The mean nearest-neighbour distance of CrInO3 (R3c) is to reach 2.029 Å, within 0.001 Å, by choice of the biaxial strain in the (11-20) plane. Runs use PBE in GPAW 26.7.0. Runs are possible only at the following settings: -2, -1, 0, +1 and +2 %.

Starting at -2 % gives 2.003 Å. So far the result is too low, and because stretching a crystal usually moves its atoms apart, the search moves to 0 %: 2.021 Å.

The last two runs, joined by a straight line, put the target at about +0.9 %. The run at +1 %, nearest available, gives 2.025 Å. A linear estimate through the last two results gives about +2.0 %. Nearest available is +2 %: 2.029 Å. This meets the target within the tolerance. The search ends after four runs.